The aim was to find the strain along [1-100] under uniaxial stress at which the transverse strain of CdTe (wurtzite) reached 0.25 %, within 0.03 %. This was determined by calculations with LDA in CP2K 2026.2. The available settings were limited to -1, -0.5, +0.5 and +1 %, and no runs were made at other values.

Starting at −1 %, the calculation returned 0.34 %. The result up to this point was too high. Because a crystal that is stretched in one direction usually shrinks across it, the setting was changed to −0.5 %. This gave 0.17 %. Neither −1 % nor −0.5 % gave a result within the tolerance, although the two settings were neighbours and their results enclosed the target of 0.25 %. Of the two, −0.5 % was closer, with 0.17 %. The target would have been reached at about −0.74 % on a straight line between them.